# Pressure required for a target lattice parameter a in InN (wurtzite)

Calculations with PBEsol, carried out in the unnamed plane-wave code, were used to determine the pressure at which the lattice parameter a of InN (wurtzite) equals 3.513 Å within 0.002 Å. Results exist for the settings 0, 1.5, 3 and 4.5 GPa only. Intermediate settings were not computed.

The run at 0 GPa, the first of the series, gives 3.537 Å. As pressure usually shortens the lattice parameters, and the value obtained so far was too high, the search continued with 1.5 GPa. The result was 3.525 Å. From the last two points, a linear estimate puts the target at roughly 3.0 GPa. The nearest setting is 3 GPa, where the result is 3.513 Å. The result is close enough to 3.513 Å, so no further runs are needed. The search took three runs.